One candidate at a time, PBEsol runs in VASP look for a crystal among 9 crystals that contain boron with a density of 5.5 g/cm³, within 0.2 g/cm³.

Known mean atomic mass of the candidates:

\begin{tabular}{lrr}
\hline
candidate & structure & mean atomic mass (u) \\
\hline
ScB4As5 & R3m & 46.28 \\
AlB2P3 & P3m1 & 23.59 \\
AlGaB2P4 & P-42m & 30.28 \\
Zr2Hf3B4N & R3m & 77.52 \\
LaLuB6C6 & R3m & 32.20 \\
B4SbAs3 & Cm & 48.72 \\
In5BN6 & R3 & 55.75 \\
Al5BN6 & P31m & 19.15 \\
Al2BAsN4 & Cm & 24.47 \\
\hline
\end{tabular}

For crystals that contain boron, earlier results suggest that the density is mostly higher where the mean atomic mass is higher, so the choice follows the mean atomic mass. First up is Al2BAsN4, at 4.3 g/cm³. Since the result falls short of the target, the next candidate is chosen with a higher mean atomic mass. This is LaLuB6C6, with a mean atomic mass of 32.20 u, and its calculation yields 5.6 g/cm³. This crystal fits the target, so the search stops here.